Share of Li replaced by Na required for a given band gap in LiGaSeS (P3m1)

The aim is the share of Li replaced by Na giving LiGaSeS (P3m1) a band gap of 1.03 eV, within 0.01 eV, found by PBE calculations in VASP 6.6.1. The runs are restricted to 0, 33.3, 66.7 and 100 %.

At 33.3 % the result is 0.89 eV. As the value is too low and the trend unknown, a second run at 66.7 % yields 0.97 eV. By a straight line through the two latest runs, the target lies at about 92 %, so 100 % is next, giving 1.03 eV. This meets the target within the tolerance and concludes the search.